### Search over biaxial strain in the (0001) plane for the volume per atom of WS2 (R3m)

The question is which biaxial strain in the (0001) plane brings the volume per atom of WS2 (R3m) to 17.480 Å³, within 0.070 Å³. It is answered with PET-MAD-S 1.6+D3(BJ) in UPET. The data set covers -2.4, -1.2, 0, +1.2 and +2.4 % and no other settings.

At 0 %, the first run gives 17.871 Å³. The last value was too high. It is known that stretching a crystal usually gives it more volume. The next run therefore uses -1.2 %, and the result is 17.500 Å³. This matches the target of 17.480 Å³ within the tolerance. The search stops after two runs.